The question is which biaxial strain in the (001) plane brings the volume per atom of InH2F (P4/mmm) to 14.585 Å³, within 0.020 Å³. Calculations with PET-MAD-S 1.6 in UPET answer it. The set of possible settings is limited to -1.5, -1, -0.5 and 0 %.

Run one is at 0 %. It gives 15.030 Å³. The value so far is too high. It is known that stretching a crystal usually gives it more volume. This points to -0.5 %. The run there gave 14.885 Å³. A straight line through the last two runs reaches the target near -1.53 %. The nearest available setting is -1.5 %. It gives 14.598 Å³. This matches the target within the tolerance. The search ends here.